Search over share of As replaced by Sb for a chosen density of Al5As4P (Imm2)

Goal: find the share of As replaced by Sb that brings the density of Al5As4P (Imm2) to 3.521 g/cm³, give or take 0.030 g/cm³. Method: PET-OMat-S, code: UPET 0.3.1. The setup allows runs at 0, 25, 50, 75 and 100 % and at nothing in between.

The first run, at 75 %, gives 3.771 g/cm³. Above target. To learn which way the value moves, we run at 50 % as well and obtain 3.655 g/cm³.

Drawing a straight line through the last two points puts the target near 21 %. So we go to 25 %, which gives 3.522 g/cm³. That is close enough to 3.521 g/cm³ to count, so the search ends after three runs.